Consider 11 crystals that contain zinc. Using rev-vdW-DF2 in VASP, we calculate the mean nearest-neighbour distance candidate by candidate until one reaches 3.01 Å within 0.03 Å. Each candidate is listed below together with its mean atomic mass, which is known beforehand.

```
candidate     structure  mean atomic mass (u)
ZnSn3O4             R3m                    61
Zn4SeS3            Imm2                    55
Zn2GeO3            P3m1                    42
ZnSn4S5          I4/mmm                    70
Mg2ZnSn3O6           Pm                    47
Zn2SnSb2Te6         R3m                   114
ZnBi2Te4           R-3m                   142
ZnCd2SnO5          P3m1                    54
Zn3Mo        Cu3Au type                    73
ZnPbSeS          P6_3mc                    96
ZnPbO2             Pmma                    76
```

Among crystals that contain zinc, earlier results show that a higher mean atomic mass mostly goes with a larger mean nearest-neighbour distance. This trend helps us decide which candidate to try next.

Beginning with Zn4SeS3, we find 2.45 Å. Since the result is too low, we choose ZnPbSeS, whose mean atomic mass of 96 u is higher. The calculation gives 2.53 Å. This is too low, so we turn to a crystal with a higher mean atomic mass: ZnBi2Te4, whose mean atomic mass is 142 u. It gives 3.00 Å. This crystal is therefore the one we were looking for.